Target electron affinity among films with (001) faces that contain oxygen

Goal: an electron affinity of 5.69 eV, within 0.09 eV, among 9 films with (001) faces that contain oxygen. One candidate per run, calculated with revTPSS in VASP 6.6.1. Before these calculations, each structure was relaxed with r2SCAN.

From earlier calculations, the candidates have the following values of band gap:

```
candidate     crystal structure    film  band gap (eV)
GeO2(001)                rutile   4.3 Å          0.923
Al2O3(001)                 C2/m  10.9 Å          3.020
MgTi2O5(001)               Cmcm  10.0 Å          2.423
CsClO4(001)               F-43m   8.1 Å          6.012
NaIO4(001)               I4_1/a   8.8 Å          2.630
SnO2(001)              P4_2/mnm   8.0 Å          0.707
SiGeO4(001)             P-42_1m  16.8 Å          1.269
Ag4WO4(001)              I4/mmm   9.7 Å          1.449
CaMoO4(001)              I4_1/a  11.3 Å          3.468
```

For films with (001) faces that contain oxygen, the electron affinity is mostly smaller where the band gap is larger, according to earlier results. The next candidate is chosen on this basis. The search starts with Al2O3(001), whose electron affinity comes out as 3.54 eV. The result lies below the target, so the search moves to a smaller band gap. SnO2(001), at 0.707 eV, gives 5.62 eV. This crystal is the match, found after two runs.